Search among crystals of three elements for a specified band gap

The task is to find, among 10 crystals of three elements, one whose band gap equals 1.18 eV within 0.10 eV. Each candidate is calculated in turn with VASP at the MS2 level. The crystal structures were relaxed beforehand with PBEsol. Known values of the mean atomic mass are given for all candidates in the following table.

| candidate | mean atomic mass (u) |
|---|---|
| Sc2Si2O7 (C2/m) | 23.5 |
| HfSiC2 (P6_3mc) | 57.6 |
| TaNb3Sb4 (Pmm2) | 118.3 |
| MoTeO6 (P4/mmm) | 39.9 |
| Ta3Nb4P7 (C2/m) | 80.8 |
| La2Ti2O7 (Fd-3m) | 44.1 |
| NaMo2O4 (I4_1/amd) | 39.8 |
| SnSiO4 (C2) | 35.1 |
| Ga4SbAs3 (I-42m) | 78.2 |
| Ti2NbRu3 (Cmmm) | 82.0 |

For crystals of three elements, a smaller band gap has mostly been found together with a higher mean atomic mass in earlier results, and candidates are chosen on this basis. The search is begun with SnSiO4, for which 3.36 eV is obtained. The value exceeds the target. Next, Ga4SbAs3 is chosen for its higher mean atomic mass (78.2 u), and 0.58 eV is obtained. By a straight line through the last two points, the target lies near a mean atomic mass of 68.9 u. HfSiC2, with 57.6 u, comes closest and gives 1.19 eV. The target is reached with HfSiC2, for which 1.19 eV is obtained, after three runs in total.